### Search over biaxial strain in the (11-20) plane for a target volume per atom of Li2TaNbO6 (R3)

The aim was to find the biaxial strain in the (11-20) plane that brings the volume per atom of Li2TaNbO6 (R3) to 11.00 Å³, within 0.01 Å³. I calculated it with PBE in VASP 6.6.1. Only the settings 0, +0.5, +1 and +1.5 % are open to calculation here.

The first run, at +1.5 %, gives 11.08 Å³.

So far the value is too high. Since stretching a crystal usually gives it more volume, I moved to +0.5 %, which gives 10.92 Å³.

A straight line through the last two runs reaches the target at about +1.00 %. The nearest setting available is +1 %, which gives 11.00 Å³.

I accepted this value, since it lies within the tolerance, and made no further runs.